The aim was to find the thickness of a film with (100) faces at which the work function of AlCu (C2/m) reached 4.07 eV within 0.02 eV. This was determined from PBE calculations in VASP. The grid of settings comprised 4, 8.9, 13.9 and 18.9 Å only.

At 18.9 Å, the initial calculation yielded 3.96 eV. Since the result from the extreme setting used first was too low, all remaining candidates lay on one side of it. The run with 13.9 Å followed and yielded 4.00 eV. The change was in the right direction but insufficient. Continuing to 4 Å gave 4.34 eV. With the target between the values obtained at 4 Å and 13.9 Å, a run at the intermediate setting 8.9 Å was performed, yielding 4.06 eV. This was within the tolerance, and the search ended.

The table below lists the complete set of runs, ordered as they were carried out.

| thickness (Å) | work function (eV) |
|---|---|
| 18.9 | 3.96 |
| 13.9 | 4.00 |
| 4 | 4.34 |
| 8.9 | 4.06 |